The search covers 12 films that contain oxygen and stops at one whose ionisation energy is 7.59 eV, within 0.10 eV. Calculations use PBEsol in CP2K, one candidate per run.

Earlier calculations provide the mean nearest-neighbour distance for the candidates as follows.

| candidate | crystal structure | film | mean nearest-neighbour distance (Å) |
|---|---|---|---|
| BaSnPbO4(001) | – | 13 Å, Pb at the surface | 2.26 |
| V2CdO6(010) | C2/m | 7.2 Å | 1.75 |
| HfO2(001) | P2_1/c | 7.8 Å | 1.97 |
| ZnCdO2(010) | Pmc2_1 | 6.0 Å | 1.97 |
| LiScO2(001) | P4_12_12 | 6.6 Å | 1.91 |
| ZnMoO4(110) | P2/c | 7.2 Å | 1.82 |
| Bi2TeO2(101) | – | 8 Å, Bi at the surface | 2.40 |
| ZrGeO4(001) | I4_1/a | 5.3 Å | 1.85 |
| HfSnO4(100) | Cmmm | 10.2 Å | 2.03 |
| LaTaO4(010) | P2/c | 17.0 Å | 1.98 |
| HfSiO4(010) | Cmmm | 13.0 Å | 1.85 |
| Ta2O5(010) | Pmmn | 6.5 Å | 1.91 |

Among films that contain oxygen, a larger mean nearest-neighbour distance mostly goes with a lower ionisation energy, according to earlier results. This guides the choice of candidates.

The first run, for LiScO2(001), yields an ionisation energy of 5.08 eV. Too low. The next candidate, V2CdO6(010), has a smaller mean nearest-neighbour distance of 1.75 Å and gives 7.57 eV. The value meets the target 7.59 eV within the tolerance, so this crystal is the result of the search.